**Finding the biaxial strain in the (010) plane at which Al6Ni5Pd (C2/m) reaches a target density**

At what biaxial strain in the (010) plane is the density of Al6Ni5Pd (C2/m) 6.383 g/cm³, to within 0.006 g/cm³? We find out with PBEsol calculations in CP2K. Runs are possible only at -1.5, -0.75, 0, +0.75 and +1.5 %.

We start at 0 % and get 6.335 g/cm³. The value so far is too low. Since stretching a crystal usually lowers its density, the next run uses −0.75 %. It gives 6.357 g/cm³. A straight line through the last two runs reaches the target near −1.64 %. The nearest available setting is −1.5 %, which gives 6.383 g/cm³. The result is close enough to the target of 6.383 g/cm³. The search stops here.

The following table gives every run, in the order it was made.

```
strain (%)  density (g/cm³)
0                     6.335
−0.75                 6.357
−1.5                  6.383
```